## Debye temperature across crystals of space group I-42m: a search for a target value

We search among 11 crystals of space group I-42m for one with a Debye temperature of 282 K within 10 K, computing one candidate at a time with MACE-MPA-0 in MACE. The candidates and their known mean atomic mass are:

```
candidate   mean atomic mass (u)
Al4As3P                     45.5
KMg2InS4                    41.3
LiMn2InTe4                  92.8
Li2ZnSnS4                   40.8
Ca2AlAgTe4                  90.7
Cu3BiTe4                   113.8
Zn3CdO4                     46.6
Zn2AgBO4                    39.2
Zn2AlAgTe4                  97.0
MnAg2SnS4                   64.7
Ba6AlGaO10                  60.0
```

Among crystals of space group I-42m, a higher mean atomic mass has mostly gone together with a lower Debye temperature in earlier results, and the search makes use of this.

1. Candidate one is Al4As3P, which yields 400 K.
2. To lower the result, we pick MnAg2SnS4, whose mean atomic mass is higher at 64.7 u. The calculation gives 199 K.
3. The last two results define a line that meets the target at a mean atomic mass of roughly 56.8 u. We choose Ba6AlGaO10, with 60.0 u, and get 238 K.
4. From a linear estimate through the last two points, the target lies at a mean atomic mass of about 54.7 u. Zn3CdO4, at 46.6 u, comes closest and returns 339 K.

The search ends here without a match. The results so far and the search rule place the wanted mean atomic mass between 46.6 u and 60.0 u, but none of the untried candidates falls in that range. The closest value comes from Ba6AlGaO10, at 238 K.